The task: find the biaxial strain in the (0001) plane that gives GeTe (R3m) a volume per atom of 27.328 Å³, within 0.060 Å³. We calculate with PBEsol in SIESTA. Only a fixed set of settings is available: -2, -1, 0, +1 and +2 %.

At 0 % the calculation gives 26.998 Å³. Physics points the way here: stretching a crystal usually gives it more volume. With the value too low, we pick +2 %. The result is 27.651 Å³.

The linear estimate from the last two runs is about +1.0 %. The nearest setting we can use is +1 %. The result is 27.315 Å³. That is close enough to 27.328 Å³, and we stop here after three runs.